To find a crystal among 13 crystals that contain gallium with an effective electron mass of 0.12 mₑ (within 0.01 mₑ), candidates were calculated one after another at the PBE level using VASP 6.6.1.

Earlier calculations provide the band gap for every candidate, as summarized below.

| candidate | structure | band gap (eV) |
|---|---|---|
| K3GaP2 | C2/c | 1.3 |
| AlGaBi2O6 | R3 | 3.0 |
| MgZnGa4O8 | F-43m | 2.6 |
| Al3GaO6 | R-3 | 4.5 |
| Y3AlGa3InN8 | Pm | 1.1 |
| ScGa3In2N6 | Cm | 1.0 |
| Al5GaSb6 | P3m1 | 0.6 |
| Y4GaN5 | R-3m | 0.6 |
| Y2GaN3 | P3m1 | 0.6 |
| Al2GaIn2N5 | R3m | 0.7 |
| LiGaSn2O6 | R3 | 1.9 |
| Al2GaSb3 | P3m1 | 0.4 |
| Al5GaAs3P3 | Pmm2 | 1.3 |

Among crystals that contain gallium, a larger band gap has mostly gone with a larger effective electron mass in earlier results, and the choice of candidates is guided by this.

A first calculation for Y3AlGa3InN8 gives 0.22 mₑ.

Being too high, this led us to a candidate with a smaller band gap, namely Al2GaSb3 (0.4 eV), for which the calculation gives 0.03 mₑ.

A linear estimate from the last two results places the target near a band gap of 0.7 eV. The closest remaining candidate is Al2GaIn2N5, with 0.7 eV. It gives 0.12 mₑ.

With this result, the search has found the crystal it was looking for, after three runs.